We search for the pressure that sets the band gap of LuNbO4 (P-4m2) to 1.300 eV within 0.010 eV. Each run uses PBE in the unnamed plane-wave code. Calculations are available only at 0, 5, 10 and 20 GPa.

Our first run uses 0 GPa and returns 1.493 eV. The opening run, at an extreme setting, returns too high a value. This leaves settings on one side only. With 5 GPa, the result is 1.436 eV.

We draw a straight line through the last two results. It reaches the target at about 16.9 GPa. At 20 GPa, the nearest option, we obtain 1.299 eV. This is within the tolerance, so no further run is needed.

The full sequence of runs is summarized below.

| pressure (GPa) | band gap (eV) |
|---|---|
| 0 | 1.493 |
| 5 | 1.436 |
| 20 | 1.299 |